The aim here is a volume per atom of 10.536 Å³ for HfO2 (P4_2/nmc), to within 0.030 Å³, by adjusting the biaxial strain in the (100) plane. Each trial is a calculation with HSE06 in VASP 6.6.1. It helps to keep in mind that the calculations cover just -2.4, -1.2, 0, +1.2 and +2.4 %, and nothing beyond these settings.

Starting at 0 %, the calculation returns 10.857 Å³.

With the current result too high, physics offers a clear hint: stretching a crystal usually gives it more volume. Following that hint, the search moves to −2.4 %, which gives 10.536 Å³.

The target of 10.536 Å³ has now been reached closely enough, and the search finishes after two runs.